The biaxial strain in the (001) plane at which La2ScAlO6 (I4/m) reaches the wanted minimum direct gap

We looked for the biaxial strain in the (001) plane that brings the minimum direct gap of La2ScAlO6 (I4/m) to 3.61 eV, with a tolerance of 0.02 eV, using PBE in Quantum ESPRESSO. The structures we used were relaxed beforehand with a different method, r2SCAN. The calculations could be done at 0, +1, +2 and +3 % only.

The first run, at +1 %, gives 3.65 eV. This is too high, and one run cannot tell us which way to go, so we tried 0 % next. It gives 3.55 eV. In the end no setting worked. The settings 0 % and +1 % are neighbours, and 3.61 eV falls between their results, yet both miss the tolerance. The nearest is +1 %, giving 3.65 eV, and a linear interpolation puts the target at roughly +0.6 %.